## The biaxial strain in the (001) plane needed for a given band gap of YScSi2O7 (C2)

For YScSi2O7 (C2), the task is to find the biaxial strain in the (001) plane at which the band gap comes to 4.57 eV, give or take 0.01 eV. The runs were done with PBE in VASP. Since the calculations can only be done at -1, -0.5, 0, +0.5 and +1 %, the question really comes down to which of these settings gets closest.

At 0 %, the starting point, the result is 4.61 eV.

That is too high, and one run alone does not tell which way to go, so the second run is at +1 %. It gives 4.56 eV.

That is within the tolerance, so the search stops here.